For EuTiO3 (cubic perovskite), the biaxial strain in the (110) plane is sought at which the mean nearest-neighbour distance equals 2.104 Å to within 0.001 Å. The calculations use PBEsol in VASP 6.6.1. The runs are restricted to the settings -2.4, -1.2, 0, +1.2 and +2.4 %. Intermediate values cannot be computed.

Starting at +1.2 %, the result is 2.102 Å. It is known that stretching a crystal usually moves its atoms apart. With the current value too low, this points to +2.4 % as the next setting, which gives 2.104 Å. This agrees with the target of 2.104 Å within the tolerance. The search stops.